**Among crystals of space group P-3m1: a crystal with a target band gap**

Among 10 crystals of space group P-3m1, the one with a band gap of 3.041 eV, within 0.100 eV, is sought. The band gap is calculated for one candidate at a time, with PBE+U in GPAW 26.7.0. Relaxation of the structures was done beforehand, with PBE.

The candidates are listed below, with their known mean atomic mass.

\begin{tabular}{lr}
\hline
candidate & mean atomic mass (u) \\
\hline
K3Cr2AgO8 & 32.65 \\
Ga2FeF9 & 30.52 \\
GaInCu2O4 & 46.95 \\
Rb2KCr2AgO8 & 39.28 \\
AlGaCu2O4 & 35.97 \\
AlInCu2O4 & 41.61 \\
RbK2Cr2AgO8 & 35.97 \\
Rb3Cr2AgO8 & 42.59 \\
ScAlCu2O4 & 32.88 \\
K3NaCr2O8 & 26.59 \\
\hline
\end{tabular}

Earlier results are available for crystals of space group P-3m1. They show that those with a higher mean atomic mass mostly have a smaller band gap, and the candidates are chosen accordingly.

For ScAlCu2O4, taken first, a band gap of 1.992 eV is found.

The result is too low. A lower mean atomic mass is therefore sought. Ga2FeF9 is chosen (30.52 u), and it gives 3.817 eV.

A linear estimate points to a mean atomic mass of about 31.52 u. Among the remaining crystals, K3Cr2AgO8 is closest (32.65 u). For it, 2.553 eV is found.

The search ends without a match. From the results so far and the search rule, the wanted crystal should have a mean atomic mass between 30.52 u and 32.65 u. No untried candidate falls in this range. The closest result was obtained for K3Cr2AgO8, at 2.553 eV.